Which biaxial strain in the (0001) plane brings the minimum direct gap of Si5Ge (P3m1) to 0.81 eV, within 0.04 eV, was established by successive rSCAN calculations with VASP 6.6.1. Before the calculations, the structures were relaxed with PBE. Calculations are available only at -2, -1, 0, +1 and +2 %, so the search is confined to these settings.

The search begins at 0 %, where the value is 1.01 eV. To learn how the value responds, a second run at +2 % follows the first, too high, result. It gives 0.66 eV.

A linear estimate based on the two most recent runs places the target near +1.1 %, so the next calculation is made at +1 %, the closest available setting. It yields 0.83 eV. This is close enough to the target of 0.81 eV, and the search ended after three runs.